Finding a crystal with a wanted volume per atom among crystals of space group P-3m1 that contain hydrogen

Among 11 crystals of space group P-3m1 that contain hydrogen, which has a volume per atom of 10.8 Å³? We accept a deviation of 0.2 Å³. The volume per atom comes from PBE calculations in VASP, one candidate at a time.

We already have the mean atomic mass for all candidates. The table lists it.

<table>
<tr><th>candidate</th><th>mean atomic mass (u)</th></tr>
<tr><td>Sc3H2</td><td>27.38</td></tr>
<tr><td>Nb2H3</td><td>37.77</td></tr>
<tr><td>Al2BH</td><td>16.45</td></tr>
<tr><td>MnH4</td><td>11.79</td></tr>
<tr><td>MoH6</td><td>14.57</td></tr>
<tr><td>InFe2H3</td><td>38.26</td></tr>
<tr><td>MgH2O2</td><td>11.66</td></tr>
<tr><td>AlHF2</td><td>16.50</td></tr>
<tr><td>Pt2H3</td><td>78.64</td></tr>
<tr><td>Pb8H</td><td>184.29</td></tr>
<tr><td>RuH2Cl</td><td>34.63</td></tr>
</table>

In crystals of space group P-3m1 that contain hydrogen, a higher mean atomic mass tends to come with a larger volume per atom. Earlier results show this, and it steers the next pick. Starting with RuH2Cl, we obtain 10.0 Å³. This lies below the target. We move to a higher mean atomic mass and pick Nb2H3 (37.77 u). It gives 8.8 Å³. The result for Nb2H3 moved away from the target, against the rule of thumb. So mean atomic mass is not all that counts. The search goes on. Since the value is too low, the next candidate has a higher mean atomic mass. That is InFe2H3, with 38.26 u. Its result is 9.4 Å³. The value is too low. Next comes Pt2H3, whose mean atomic mass is higher, at 78.64 u. It gives 10.8 Å³. That matches the target of 10.8 Å³. The search ends here.